# Finding a crystal with a target volume per atom among crystals of 5 elements

The question is which of 11 crystals of 5 elements has a volume per atom of 27.257 Å³, within 0.400 Å³. The volume per atom was calculated for one candidate at a time, with PBE+D3(BJ) in VASP 6.6.1.

The mean atomic mass of each candidate is already known and is listed below.

```
candidate	mean atomic mass (u)
ZrHfSn2Se4S4 (C2/m)	79
BiSb4As3Te6Se6 (Pm)	108
Bi2Sb2Te4SeS (Cm)	128
Ga6In6TeSe5S6 (P31m)	76
Bi2Sb2Te2SeS3 (Pm)	109
Ga5In3Te2Se2S4 (P3m1)	77
WMoTe2SeS (Pmn2_1)	108
Al3GaIn4Se5S3 (Pm)	69
NbW2MoSe4S4 (P-6m2)	83
Al2GaIn3Se4S2 (Cm)	71
KYTaInO6 (P4mm)	52
```

For crystals of 5 elements, previous results indicate that the mean atomic mass and the volume per atom tend to rise together: where the mean atomic mass is higher, the volume per atom is mostly larger as well. This informs the order of candidates.

For the first candidate, Bi2Sb2Te2SeS3, the volume per atom comes out as 27.660 Å³.

The value is too high. Moving to a lower mean atomic mass, the next candidate was BiSb4As3Te6Se6, with 108 u, and it gave 27.389 Å³.

This crystal is accordingly the one that was being looked for, and no further candidates need to be examined.